Dependence of the minimum direct gap of Li4PC2N3 (Amm2) on strain along [001] under uniaxial stress

Calculations with PBEsol in VASP are used to determine the strain along [001] under uniaxial stress at which Li4PC2N3 (Amm2) has a minimum direct gap of 2.216 eV, within 0.008 eV. Because the runs were restricted to -1.2, 0, +1.2 and +2.4 %, intermediate settings are not considered here.

The search begins at 0 %, where the result is 2.104 eV.
Too low a value after one run leaves the direction open, so +1.2 % is tried next and gives 2.158 eV.
A linear estimate based on the last two results gives about +2.5 %. At +2.4 %, the nearest available setting, the value is 2.214 eV.
With this value inside the tolerance, no further runs are needed.

The runs described above are listed below in the order in which they were carried out.

| strain (%) | minimum direct gap (eV) |
|---|---|
| 0 | 2.104 |
| 1.2 | 2.158 |
| 2.4 | 2.214 |